Task: among 10 crystals of space group Pm, find one with a minimum optical phonon frequency of 116.3 cm⁻¹, within 4.0 cm⁻¹. I compute one candidate at a time, using PET-OMat-S in UPET.

Each candidate's bulk modulus, taken from earlier calculations, is shown below.

| candidate | bulk modulus (GPa) |
|---|---|
| Hf3VB4 | 197.94 |
| NiIrSiGe | 164.93 |
| Ni3PdGe4 | 129.17 |
| FeCo2NiB4 | 282.15 |
| NiOs3Sb3As5 | 130.05 |
| Mg2BeCd2HgS6 | 56.72 |
| NiRu3Si3Ge | 192.23 |
| CoNi2IrSi4 | 179.06 |
| ZrTi6PtSi8 | 137.50 |
| AlIn3SbN3 | 77.89 |

I rely on a trend seen in earlier results for crystals of space group Pm: a higher bulk modulus usually means a higher minimum optical phonon frequency. The first calculation, for FeCo2NiB4, gives 185.1 cm⁻¹. Too high. Moving to a lower bulk modulus, the next choice is NiRu3Si3Ge (192.23 GPa), which yields 117.0 cm⁻¹. That matches 116.3 cm⁻¹, so the search ends here.